# Target substitution energy among point defects in crystals that contain rubidium

I look among 9 point defects in crystals that contain rubidium for one with a substitution energy of 1.5 eV within 0.1 eV, calculating each candidate in turn with PBEsol in GPAW 26.7.0. From earlier calculations, I already have the change in volume per atom for every candidate:

| candidate | crystal structure | defect | change in volume (%) |
|---|---|---|---|
| Rb3Sb | P6_3/mmc | Sn-doped, cell of 24 atoms | 1.9 |
| CsRbAgSbCl6 | F-43m | As-doped, cell of 40 atoms | -1.8 |
| RbVF3 | cubic perovskite | Sn-doped, cell of 40 atoms | 5.3 |
| RbLiS | P4/nmm | Sb-doped, cell of 24 atoms | 5.5 |
| RbSn2AsBr2 | P-6m2 | Cl-doped, cell of 24 atoms | -0.9 |
| Rb2SnBr6 | Fm-3m | Cs-doped, cell of 36 atoms | 0.7 |
| RbKTiCl6 | F-43m | Sb-doped, cell of 36 atoms | 2.2 |
| Rb2ICl | P4/mmm | Te-doped, cell of 32 atoms | 2.6 |
| CsRbInAgBr6 | F-43m | Mg-doped, cell of 40 atoms | 0.5 |

For point defects in crystals that contain rubidium, a larger change in volume per atom has mostly gone with a higher substitution energy in earlier results, and this guided my choice.

1. The first candidate is Sb-doped RbKTiCl6, with a substitution energy of 4.4 eV.
2. Since the value is above the target, I choose Cl-doped RbSn2AsBr2, whose change in volume per atom is smaller at -0.9 %. Its result is -0.2 eV.
3. Drawing a straight line through the last two results, I expect the target at a change in volume per atom of about 0.2 %. Mg-doped CsRbInAgBr6, with 0.5 %, is nearest and gives -2.6 eV.
4. The result for Mg-doped CsRbInAgBr6 moved away from the target, against the rule of thumb, so the change in volume per atom is not all that counts. I continue the search. Since the value is below the target, I choose Sn-doped Rb3Sb, whose change in volume per atom is larger at 1.9 %. Its result is 1.5 eV.

This is the crystal I was looking for.